This search finds the pressure that brings the lattice parameter a of HfO2 (fluorite) to 5.014 Å, with a tolerance of 0.003 Å. All runs were done with MS2 in GPAW. For this question, the choice is limited to 0, 3, 6 and 9 GPa, since those are the only settings at which runs are possible.

We start at 9 GPa. This gives 4.997 Å. At this point the result is too low. It is known that pressure usually shortens the lattice parameters. Following that, the next run uses 3 GPa, and the value there is 5.030 Å.

From a linear estimate through the last two points, the target should be reached at roughly 5.9 GPa. Running at the nearest setting, 6 GPa, gives 5.013 Å. That result is close enough to the target, and the search ends.